**Minimum direct gap of Si5Ge (Pmma) as a function of strain along [010] under uniaxial stress**

The task is to determine the strain along [010] under uniaxial stress at which the minimum direct gap of Si5Ge (Pmma) reaches 0.27 eV, within 0.01 eV. This is addressed by calculations with PBEsol in GPAW 26.7.0. Only the following settings can be evaluated: -2.4, -1.6, -0.8 and 0 %.

An initial run is made at 0 % and gives 0.57 eV. The first run used the setting at one end of the available range, and its result was too high. Only settings on one side therefore remain, and the next run uses −1.6 %. It gives 0.38 eV. Drawing a straight line through the two most recent results gives an estimate of about −2.53 %. At −2.4 %, the nearest setting available, the value is 0.27 eV. This satisfies the tolerance, and the search is concluded.

All runs discussed in the preceding text are summarized in the table below, in order of execution.

<table>
<tr><th>strain (%)</th><th>minimum direct gap (eV)</th></tr>
<tr><td>0</td><td>0.57</td></tr>
<tr><td>−1.6</td><td>0.38</td></tr>
<tr><td>−2.4</td><td>0.27</td></tr>
</table>